Using Quantum ESPRESSO with PBEsol, we determined which strain along the line at right angles to a shortest lattice vector under uniaxial stress brings the minimum direct gap of AlHO2 (single layer) to 4.30 eV, allowing a deviation of 0.01 eV. Runs are available at -1.2, 0, +1.2 and +2.4 % and at no other settings.

The initial setting of +1.2 % results in 4.33 eV. Since the first value is above the target and its dependence on the setting is not yet known, a second run at +2.4 % was made. The result is 4.36 eV. The last two values, joined by a straight line, point to about 0.0 %. Since 0 % is the closest available setting, it was used next and gives 4.30 eV. This lies within the tolerance, and the search ends here.